Here we look for a crystal among 12 crystals that contain lead with a band gap of 3.24 eV, within 0.10 eV, calculating the band gap with LAK in VASP candidate by candidate. For each candidate, the mean nearest-neighbour distance is known from earlier calculations:

| candidate | mean nearest-neighbour distance (Å) |
|---|---|
| CsPbI3 (cubic perovskite) | 3.472 |
| ZrAl2PbO6 (R32) | 1.987 |
| Sr2SnPbO6 (Fm-3m) | 2.230 |
| ZrHfPb2O6 (P4/mmm) | 2.249 |
| SiPbP2 (I-42d) | 2.447 |
| PbAs2O6 (P-31m) | 1.930 |
| SnPbO3 (cubic perovskite) | 2.219 |
| CaPbO3 (I4/mcm) | 2.231 |
| ZrSnPb2O6 (P4/mmm) | 2.235 |
| BaPbO3 (Imma) | 2.302 |
| SnPbBiSbCl2O4 (Amm2) | 2.399 |
| CaPbPBr (Pmm2) | 2.763 |

Earlier results for crystals that contain lead show that those with a larger mean nearest-neighbour distance mostly have a smaller band gap, which helps guide the choice.

The search starts with ZrHfPb2O6, which gives 2.93 eV. Too low. Moving to a smaller mean nearest-neighbour distance, the next choice is Sr2SnPbO6 (2.230 Å), which yields 0.39 eV. This does not follow the rule of thumb: Sr2SnPbO6 moves away from the target. Other factors besides the mean nearest-neighbour distance play a part, so more candidates are tried. To bring the value up, a crystal with a smaller mean nearest-neighbour distance is needed. PbAs2O6, with a mean nearest-neighbour distance of 1.930 Å, gives 3.21 eV. So this is the crystal in question, and the search stops after three runs.